## Search among crystals that contain nickel for a specified value of the mean nearest-neighbour distance

Among 12 crystals that contain nickel, the one with a mean nearest-neighbour distance of 2.60 Å, within 0.02 Å, is sought. The mean nearest-neighbour distance is calculated for one candidate at a time with PW91 in SIESTA. Known values of the mean atomic mass are collected for every candidate in the table below.

```json
[
  {"candidate": "Be12Ni", "structure": "I4/mmm", "mean atomic mass (u)": 12.83},
  {"candidate": "InNi2", "structure": "P6_3/mmc", "mean atomic mass (u)": 77.40},
  {"candidate": "Al2NiRu", "structure": "P4/mmm", "mean atomic mass (u)": 53.43},
  {"candidate": "Ni2P", "structure": "P-62m", "mean atomic mass (u)": 49.45},
  {"candidate": "ZnCrFeNi", "structure": "P4mm", "mean atomic mass (u)": 57.98},
  {"candidate": "Al4Ni3Pt", "structure": "R3", "mean atomic mass (u)": 59.89},
  {"candidate": "Ni2Ru2Si3Ge", "structure": "Pm", "mean atomic mass (u)": 59.55},
  {"candidate": "ZnNiSb", "structure": "half-Heusler", "mean atomic mass (u)": 81.94},
  {"candidate": "Ni3Mo", "structure": "Pmmn", "mean atomic mass (u)": 68.01},
  {"candidate": "SrLaNiO4", "structure": "Cmcm", "mean atomic mass (u)": 49.89},
  {"candidate": "AlInNi2Cu2", "structure": "P3m1", "mean atomic mass (u)": 64.38},
  {"candidate": "GaNiCuPd", "structure": "F-43m", "mean atomic mass (u)": 74.60}
]
```

In earlier results for crystals that contain nickel, the mean atomic mass and the mean nearest-neighbour distance mostly increase together. This relation, limited to crystals that contain nickel, served as a guide in the search.

A first calculation is performed for SrLaNiO4 and yields a mean nearest-neighbour distance of 2.10 Å. This result is too low, so a crystal with a higher mean atomic mass is taken next: ZnNiSb, with a mean atomic mass of 81.94 u. It gives 2.59 Å. This is within the tolerance of the target, 2.60 Å, and this crystal is therefore identified as the one sought. The search ended after two runs.